Finding the biaxial strain in the (100) plane that gives K2FeCuF6 (P4/mmm) a target mean nearest-neighbour distance

Target: a mean nearest-neighbour distance of 2.145 Å for K2FeCuF6 (P4/mmm), within 0.002 Å. Setting varied: biaxial strain in the (100) plane. Each run is calculated with PBE in Quantum ESPRESSO. Only the settings -3.6, -2.4, -1.2 and 0 % are supported for runs.

The first run, at 0 %, gives 2.179 Å. -2.4 % is chosen next because the value is too high and stretching a crystal usually moves its atoms apart. The calculation returns 2.156 Å. From the last two runs, a linear estimate places the target at about -3.5 %. At -3.6 %, the nearest setting available, the result is 2.146 Å. The result matches the target 2.145 Å within the tolerance, so no further runs are needed.